We search 12 crystals of space group I-4 for one with a volume per atom of 25.131 Å³, within 0.700 Å³, and calculate the volume per atom with PET-OMAD-S in UPET for one candidate at a time. For every candidate, the mean atomic mass is known in advance. The table lists it.

| candidate | mean atomic mass (u) |
|---|---|
| GaAgSnS4 | 60.65 |
| LiZnPTe4 | 87.67 |
| NaLaHfSnO6 | 55.51 |
| Al2CdSe4 | 68.89 |
| ZnIn2Se4 | 87.27 |
| Ga2CuAgSe4 | 78.34 |
| CdCu2SnTe4 | 108.58 |
| BaMgWMoO8 | 47.45 |
| Cd2SiGeAs4 | 78.15 |
| AlInCu2Te4 | 97.41 |
| AlInCdSe4 | 81.44 |
| TaWSi2C4 | 58.63 |

The choice follows a trend from earlier results for crystals of space group I-4: where the mean atomic mass is higher, the volume per atom is mostly larger.

First we calculate CdCu2SnTe4 and obtain 29.566 Å³. The last value lies above the target, so the next candidate needs a lower mean atomic mass. We choose LiZnPTe4 (87.67 u), which gives 30.549 Å³. For LiZnPTe4, the value moves the wrong way despite its mean atomic mass. So mean atomic mass is not the only factor, and the search continues. We are above the target and move to a lower mean atomic mass: Al2CdSe4, at 68.89 u, yields 25.296 Å³. This crystal meets the criterion, and the search closes.